**Which pressure gives In5Sb3As2 (R3m) the volume per atom we want?**

The task is to find the pressure at which In5Sb3As2 (R3m) has a volume per atom of 32.57 Å³, within 0.06 Å³. I use PBEsol in SIESTA 5.4.2 for the calculations. For this exercise, runs are possible at 0, 0.5, 1 and 2 GPa only.

Starting at 0.5 GPa, I obtain 32.21 Å³. The current result is too low. I use the fact that pressure lowers the volume per atom to choose the side, and run 0 GPa. The result is 32.55 Å³. This is within the tolerance of the target, so I stop here after two runs.